**Searching crystals that contain indium for a wanted maximum zone-centre phonon frequency without LO shift**

This search covers 11 crystals that contain indium. The target is a maximum zone-centre phonon frequency without LO shift of 634.60 cm⁻¹, within 20.00 cm⁻¹. We run GFN1-xTB in tblite 0.8.0 for one candidate at a time. Earlier calculations provide one more number per candidate, the volume per atom. See the table.

| candidate | structure | volume per atom (Å³) |
|---|---|---|
| Al2In5As3P4 | R3m | 25.0 |
| In6As5P | Pm | 27.8 |
| InB3N4 | P-43m | 8.2 |
| InB5P6 | P-62m | 17.3 |
| In6As3P2N | P31m | 25.2 |
| Al2InBP4 | P3m1 | 20.3 |
| Ga2In3As4P | R3m | 25.4 |
| Ga2In2SbAs3 | P3m1 | 26.6 |
| Ga5InAs5N | P3m1 | 22.1 |
| ScIn6BN8 | P-42m | 14.0 |
| In5AsP4 | I-4 | 26.9 |

We use a trend from earlier results. In crystals that contain indium, a larger volume per atom usually comes with a lower maximum zone-centre phonon frequency without LO shift.

The search begins with ScIn6BN8, which gives 695.30 cm⁻¹. The result is too high. Next comes a crystal with a larger volume per atom. We take Al2InBP4 (20.3 Å³) and get 641.54 cm⁻¹. Al2InBP4 gives 641.54 cm⁻¹. This meets the target of 634.60 cm⁻¹. It took two runs.